**Selection among crystals of space group Cm of a crystal with a prescribed minimum direct gap**

It is asked which of 11 crystals of space group Cm has a minimum direct gap of 2.7 eV, within 0.1 eV. The minimum direct gap is calculated with revTPSS in VASP 6.6.1 for one candidate at a time. From earlier calculations, the mean nearest-neighbour distance is known for each of the candidates. The table below gives these values.

\begin{tabular}{lr}
\hline
candidate & mean nearest-neighbour distance (Å) \\
\hline
ScGaIn2N4 & 2.050 \\
ZrWMoO8 & 1.815 \\
Y2Sc3AlN6 & 2.175 \\
Y2AlGa3N6 & 1.978 \\
Al2Ga2InAs5 & 2.473 \\
Sc2HfGeO7 & 1.899 \\
Y2AlIn3N6 & 2.210 \\
Al2Ga3BN6 & 1.800 \\
AlGaIn4As5P & 2.534 \\
Al2In3BN6 & 1.854 \\
Al5InN6 & 1.911 \\
\hline
\end{tabular}

The choice is guided by a trend seen in earlier results for crystals of space group Cm: among them, a larger mean nearest-neighbour distance mostly goes with a smaller minimum direct gap.

1. The first candidate is Al2Ga2InAs5, for which a minimum direct gap of 1.0 eV is obtained.
2. Since the value falls short of the target, a candidate with a smaller mean nearest-neighbour distance is chosen, namely Y2Sc3AlN6 (2.175 Å). The calculation yields 0.5 eV.
3. The result obtained for Y2Sc3AlN6 does not follow the expected trend and moves away from the target. Hence the mean nearest-neighbour distance is not all that counts, and additional candidates are calculated. A crystal with a smaller mean nearest-neighbour distance is needed because the last value is too low. The choice falls on Al2Ga3BN6 (mean nearest-neighbour distance 1.800 Å), which gives 2.8 eV.

The result lies within the tolerance of the target, so this is the crystal that was looked for, and the search is concluded after three runs.